### Searching crystals of space group P4/mmm for a wanted transverse speed of sound

Among 13 crystals of space group P4/mmm, I'm looking for one whose transverse speed of sound comes to 2.4 km/s, within 0.1 km/s. Method: PBEsol in the unnamed code, one candidate per run. From earlier calculations, the mean nearest-neighbour distance of each candidate is already known:

| candidate | mean nearest-neighbour distance (Å) |
|---|---|
| InNiAu2 | 2.83 |
| HfSF2 | 2.15 |
| TaMo7 | 2.72 |
| TaVC2 | 2.15 |
| HfV3N4 | 2.02 |
| MgZr2P3Cl | 2.59 |
| InSb2BrO4 | 2.32 |
| Cs2AuPCl6 | 2.65 |
| AgRu3 | 2.64 |
| Ge2SnPbSe4 | 2.91 |
| Zr3HfN4 | 2.26 |
| CaFeO2 | 2.03 |
| Gd4BiSbN4 | 2.50 |

Past results on crystals of space group P4/mmm point one way. A larger mean nearest-neighbour distance usually comes with a lower transverse speed of sound, and that helps decide what to try.

Starting with Gd4BiSbN4, the calculated transverse speed of sound is 1.5 km/s.

That's too low, so next is a crystal with a smaller mean nearest-neighbour distance: Zr3HfN4, at 2.26 Å. It gives 4.3 km/s.

A linear estimate from the two most recent results suggests a mean nearest-neighbour distance of approximately 2.42 Å. The nearest remaining candidate is InSb2BrO4, with 2.32 Å, which yields 2.5 km/s.

That is the one. Finished after three runs.